Finding the share of Ca replaced by Zn that sets the mean nearest-neighbour distance of CaF2 (fluorite)

The goal is a mean nearest-neighbour distance of 2.2123 Å for CaF2 (fluorite), within 0.0070 Å. We vary the share of Ca replaced by Zn and calculate with r2SCAN in VASP 6.6.1. Calculations are available only at 0, 25, 50, 75 and 100 %.

At 100 %, the result is 2.1623 Å. The search began at an end of the available settings. That result falls short of the target. The next candidate is 75 %, on the only side left. It yields 2.1980 Å. This moves toward the target but falls short. At 50 %, further on, the result is 2.2309 Å. Results for 50 % and 75 % enclose the target of 2.2123 Å. These settings are neighbours, and both miss the tolerance. The best result is 2.1980 Å, for 75 %. Interpolating linearly gives an estimate of about 64 %.

The following table gives every run in sequence.

```
share replaced (%)  mean nearest-neighbour distance (Å)
100                                              2.1623
75                                               2.1980
50                                               2.2309
```